The question addressed here is what strain along [11-20] under uniaxial stress gives CdO (wurtzite) a uniaxial stress of −0.98 GPa, to within 0.09 GPa. Each step is a calculation with PBEsol, carried out in Quantum ESPRESSO 7.5. The available settings are limited to -2, -1, +1 and +2 %.

Starting at +1 %, the value obtained is 0.41 GPa. The current value is too high, and more stretching needs more tensile stress. The search therefore continued with −1 %, which produced −0.46 GPa. From a linear estimate the target should lie at roughly −2.2 %. The run is made at −2 %, the closest available setting, and returns −0.93 GPa. This is within the tolerance of the target, so the search ends here.

The following table sets out each of these runs in turn, from first to last.

```
strain (%)  uniaxial stress (GPa)
1                            0.41
−1                          −0.46
−2                          −0.93
```